We sought, among 14 crystals of two elements, one with an effective hole mass of 0.471 mₑ, within 0.040 mₑ. The effective hole mass was calculated for one candidate at a time, using vdW-DF-cx in SIESTA.

The band gap of each candidate, known from earlier calculations, is listed in the following table.

```
candidate  structure  band gap (eV)
MgSe       rock salt          2.051
NaBr       rock salt          4.351
AlN         wurtzite          4.207
PbS        rock salt          0.434
ZnO         P4_2/mnm          0.962
Ga3Ru       P4_2/mnm          0.357
Na3P        P6_3/mmc          0.469
CaBr2           Pnnm          4.512
MgS        rock salt          2.822
Ga3Fe       P4_2/mnm          0.417
BaO           P4/nmm          3.334
MgTe       rock salt          0.557
Ga3Os       P4_2/mnm          0.660
BN          wurtzite          5.234
```

The choice of the next candidate was based on earlier results for crystals of two elements, in which a larger band gap mostly accompanies a larger effective hole mass.

For PbS, the first candidate, the calculated effective hole mass is 0.128 mₑ. Next, MgSe was chosen for its larger band gap of 2.051 eV, since the previous value was too low. It yields 0.359 mₑ. Assuming a linear relation between the last two points, the target corresponds to a band gap of roughly 2.835 eV. Among the candidates left, MgS is closest at 2.822 eV, and it yields 0.492 mₑ. This crystal is therefore the one sought, and the search ended after three runs.